## Adjusting thickness of a film with (10-10) faces to reach a set mean nearest-neighbour distance for CoS (NiAs type)

Search over the thickness of a film with (10-10) faces for CoS (NiAs type), target mean nearest-neighbour distance 2.208 Å, tolerance 0.001 Å. Method PET-OMAD-S, program UPET 0.3.1. The calculations can be done at 5.7, 8.6, 11.4 and 14.3 Å and at no other settings.

First run at 8.6 Å: 2.212 Å.

The value is above the target, and the direction is not yet known. Second run at 5.7 Å gives 2.208 Å.

That meets the target 2.208 Å within tolerance. Search stopped after two runs.